Which pressure gives NaBr (rock salt) the wanted change in volume per atom

Runs with PBEsol in GPAW are used to locate the pressure at which the change in volume per atom of NaBr (rock salt) equals −2.064 %, within 0.300 %. The calculations can be done at 0.5, 1, 1.5 and 2 GPa and at no other settings.

At 2 GPa the first run gives −7.411 %. The starting setting was the end of the available range, and its value was too low. The search can move in one direction only. Next: 1 GPa, giving −4.102 %.

From a linear estimate through the last two points, the target lies at about 0.38 GPa. The nearest setting available is 0.5 GPa, which gives −2.172 %. That meets the target −2.064 % within tolerance. Search stopped after three runs.